Here I determine the biaxial strain in the (001) plane at which Si9Ge (I-4) reaches a mean nearest-neighbour distance of 2.3559 Å, within 0.0010 Å, by calculation with PBEsol in Quantum ESPRESSO. For the calculations, I am limited to -2.4, -1.6, -0.8 and 0 %.

A first run at -2.4 % yields 2.3335 Å. So far the value is too low. From physics, stretching a crystal usually moves its atoms apart. I therefore continue with -0.8 %, and the result is 2.3483 Å. The straight line through the last two runs crosses the target at about +0.02 %. I therefore calculate at 0 %, the nearest setting, which yields 2.3558 Å. The result lies within the tolerance, and I end the search.

The table below lists every run I made, in the order I made them.

| strain (%) | mean nearest-neighbour distance (Å) |
|---|---|
| -2.4 | 2.3335 |
| -0.8 | 2.3483 |
| 0 | 2.3558 |